Adjustment of biaxial strain in the (001) plane to reach a chosen density for GeC (zinc blende)

For GeC (zinc blende), the biaxial strain in the (001) plane is sought at which the density comes to 5.65 g/cm³, with a tolerance of 0.01 g/cm³. Each run uses MACE-MPA-0 as implemented in MACE 0.3.16. The available runs are restricted to the settings -2, -1, 0, +1 and +2 %.

Starting at 0 %, the calculation returns 5.69 g/cm³.

It is known that stretching a crystal usually lowers its density. With the present value too high, the appropriate next setting is +1 %, and it gives 5.63 g/cm³.

No available setting reproduces the target of 5.65 g/cm³ within the tolerance. It lies between the results for the neighbouring settings 0 % and +1 %, of which +1 % is closer, with 5.63 g/cm³. Linear interpolation between the two gives about +0.7 %.